Among 11 films with (100) faces that contain nitrogen we look for a crystal whose electron affinity is 3.003 eV to within 0.070 eV. Each candidate is calculated separately with PBE, using GPAW. Before these calculations, the structures had been relaxed with a different method, PBEsol.

For each candidate, the table lists the band gap obtained in earlier calculations.

| candidate | crystal structure | film | band gap (eV) |
|---|---|---|---|
| Y2Si3N4O3(100) | P-42_1m | 11.4 Å | 1.7 |
| Si2CN4(100) | Aea2 | 5.5 Å | 3.5 |
| In3AsPN(100) | Imm2 | 4.0 Å | 0.5 |
| NbNO(100) | I4_1md | 5.9 Å | 1.3 |
| TaNO(100) | C2/m | 12.4 Å | 2.3 |
| AlGaInN3(100) | P2_1 | 9.8 Å | 1.4 |
| GaAlN2(100) | Pmn2_1 | 9.4 Å | 2.5 |
| Al2Ga2P2NCl3(100) | – | 10 Å, N at the surface | 2.2 |
| Al2GaN3(100) | Cmc2_1 | 14.1 Å | 2.8 |
| ZnGeN2(100) | Pna2_1 | 8.2 Å | 1.2 |
| Zn2NCl(100) | Pna2_1 | 9.1 Å | 1.9 |

For films with (100) faces that contain nitrogen, earlier results suggest that a larger band gap usually comes with a smaller electron affinity, so the choice follows that trend. The first candidate is ZnGeN2(100). Its electron affinity comes out as 4.295 eV. The last value is too high. Choosing a larger band gap leads to Al2GaN3(100), with a band gap of 2.8 eV, which gives 3.033 eV. Its result lies within the tolerance, so this is the crystal that was looked for.